Target: a density of states near the Fermi level of 0.821 states/eV per atom for MnGa (P4/mmm), give or take 0.030 states/eV per atom. The setting to find is the thickness of a film with (110) faces. Calculations are done with LDA in CP2K. The geometries come from an earlier relaxation with PBEsol, not from the method used for the values. The available settings are 3.8, 7.6, 11.3 and 15.1 Å. There are no runs at any other setting.

The first calculation, at 11.3 Å, yields 0.660 states/eV per atom.
That is too low, and one run does not tell us which way to go. So a second run at 15.1 Å: it gives 0.582 states/eV per atom.
The result moved away from the target. So we try 7.6 Å instead, on the opposite side: 0.823 states/eV per atom.
7.6 Å gives 0.823 states/eV per atom, which meets the target of 0.821 states/eV per atom. That took three runs.

Here are all the runs from above, in the order they were done.

```
thickness (Å)	DOS within 0.2 eV of the Fermi level (states/eV per atom)
11.3	0.660
15.1	0.582
7.6	0.823
```